Using PBEsol in the unnamed code, candidates from 10 crystals that contain sodium are calculated one after another to find a formation energy of -0.87 eV/atom, within 0.07 eV/atom.

Earlier calculations give the mean nearest-neighbour distance of each candidate, as listed below.

\begin{tabular}{lr}
\hline
candidate & mean nearest-neighbour distance (Å) \\
\hline
NaWO3 (cubic perovskite) & 2.10 \\
NaLiCu2S2 (Immm) & 2.27 \\
NaY2CuS4 (Cmcm) & 2.53 \\
Na2Au (I4/mcm) & 2.95 \\
BaNa4SrCd2Sb4 (Pm) & 3.09 \\
NaZn2AlTe4 (I-42m) & 2.67 \\
NaSbTe2 (P4/mmm) & 3.05 \\
Na2Mg2SbP (Cm) & 2.71 \\
Na4Au3PdPb4 (C222) & 2.92 \\
NaNbSO2 (P4/mmm) & 2.22 \\
\hline
\end{tabular}

Earlier results for crystals that contain sodium show that those with a larger mean nearest-neighbour distance mostly have a higher formation energy, and this guides the choice.

1. For NaY2CuS4, the first candidate, the formation energy comes out as -1.68 eV/atom.
2. Too low. Next comes Na4Au3PdPb4, whose mean nearest-neighbour distance is larger, at 2.92 Å, and its result is -0.23 eV/atom.
3. A straight line through the last two results puts the target at a mean nearest-neighbour distance of about 2.75 Å. Of those left, Na2Mg2SbP comes nearest (2.71 Å), and it gives -0.38 eV/atom.
4. The value lies above the target, so the search turns to a smaller mean nearest-neighbour distance and takes NaZn2AlTe4, at 2.67 Å. This gives -0.46 eV/atom.

After four runs, the screen ends without a match. Going by the results so far and the rule that guided the search, the wanted crystal should have a mean nearest-neighbour distance between 2.53 Å and 2.67 Å, yet none of the untried candidates falls in that range. The closest result was that of NaZn2AlTe4, with -0.46 eV/atom.